For WMo (Cmme), the biaxial strain in the (001) plane giving a volume per atom of 15.373 Å³ within 0.030 Å³ is located by calculations with PBEsol in the unnamed code. Runs can be performed at -1.6, -0.8, 0, +0.8 and +1.6 %, and at no other setting.

The search starts at 0 %, with a result of 15.516 Å³.

It is known that stretching a crystal usually gives it more volume. As the value was too high, the search moved to -1.6 %, and the result was 15.239 Å³.

A linear estimate based on the last two runs points to about -0.83 %, and the nearest available setting, -0.8 %, yields 15.380 Å³.

This lies within the tolerance of the target value, and the search ends here.